For PdTe2 (CdI2 type), find the share of Pd replaced by Pt at which the lattice parameter a comes to 4.0234 Å within 0.0010 Å. Each run is a calculation with LDA in Quantum ESPRESSO 7.5. Runs can be done only at 0, 33.3, 66.7 and 100 %.

A first calculation at 33.3 % yields 4.0254 Å. Since the value is too high and a single run gives no direction, a second run follows at 66.7 %, with 4.0297 Å. Turning around after the wrong step, the run at 0 % gives 4.0199 Å. Conclusion: no setting meets the target. 0 % and 33.3 % are neighbours, and the target of 4.0234 Å falls between their results without either coming within the tolerance. Closest is 33.3 % at 4.0254 Å, and linear interpolation puts the target near 21 %.

All runs described above are listed below in the order in which they were made.

| share replaced (%) | a (Å) |
|---|---|
| 33.3 | 4.0254 |
| 66.7 | 4.0297 |
| 0 | 4.0199 |